Which of the crystals that contain germanium has the transverse speed of sound we need

To find a crystal with a transverse speed of sound of 1.81 km/s (within 0.07 km/s) among 11 crystals that contain germanium, I ran PET-OMAD-S calculations in UPET 0.3.1, one candidate after another. From earlier calculations, the volume per atom of each candidate is as follows:

\begin{tabular}{lr}
\hline
candidate & volume per atom (Å³) \\
\hline
Ru2SiGe (P2\_1) & 13.46 \\
Ti2Pd3WGe3 (Amm2) & 15.11 \\
CsGeI3 (R3m) & 40.64 \\
CaNi2Ge2 (I4/mmm) & 16.06 \\
ZrHfSiGe (Pm) & 17.55 \\
Si3Ge3SnC (Cm) & 19.31 \\
HfGeO4 (I4\_1/a) & 10.22 \\
Zr2TaGe2 (P4/mbm) & 17.88 \\
Li13Ge5 (P-3m1) & 14.63 \\
HfGeO4 (I4\_1md) & 10.94 \\
SiGe4SnN8 (Pm) & 12.55 \\
\hline
\end{tabular}

Among crystals that contain germanium, a larger volume per atom usually goes with a lower transverse speed of sound, at least in earlier results. That steered which candidates I picked.

The search began with HfGeO4 (I4_1/a), giving 3.33 km/s.

That is too high, so the next candidate had a larger volume per atom: Si3Ge3SnC, at 19.31 Å³. It gave 3.30 km/s.

Since the result is above the target, I picked CsGeI3, whose volume per atom is larger, at 40.64 Å³. It came out at 1.28 km/s.

No luck, I'm sorry to say. The search is done, and whilst the results and the guiding rule suggest a volume per atom somewhere from 19.31 Å³ to 40.64 Å³, there isn't an untried candidate within those bounds. Of everything tested, CsGeI3 came nearest, at 1.28 km/s.